We search 12 crystals of space group C2/m for a crystal whose formation energy is -0.54 eV/atom to within 0.08 eV/atom. Each candidate is calculated separately with PBE, using VASP.

The following table collects the mean nearest-neighbour distance of the candidates, as obtained in earlier calculations.

```
candidate     mean nearest-neighbour distance (Å)
TaMoAs3                                      2.56
HfSn3O8                                      2.09
Y4AlN5                                       2.33
KZr2BiO6                                     2.11
Ga2In3Te3Se2                                 2.92
Al2In2SiO8                                   1.88
HfNb3N4                                      2.21
Li6Br3N                                      2.12
CsRbLi4I6                                    3.00
AlIn6N7                                      2.23
Pb6Se5S                                      3.06
Ti2SiGe                                      2.62
```

Earlier results for crystals of space group C2/m show that those with a larger mean nearest-neighbour distance mostly have a higher formation energy, and we use this to guide the choice. First, KZr2BiO6 is calculated, with a result of -2.54 eV/atom. The result is too low. Going to a larger mean nearest-neighbour distance leads us to CsRbLi4I6 (mean nearest-neighbour distance 3.00 Å), with a result of -1.41 eV/atom. Because the last result is too low, the next choice is Pb6Se5S, a crystal with a larger mean nearest-neighbour distance (3.06 Å). It gives -0.56 eV/atom. This crystal therefore meets the target of -0.54 eV/atom, and the search is complete.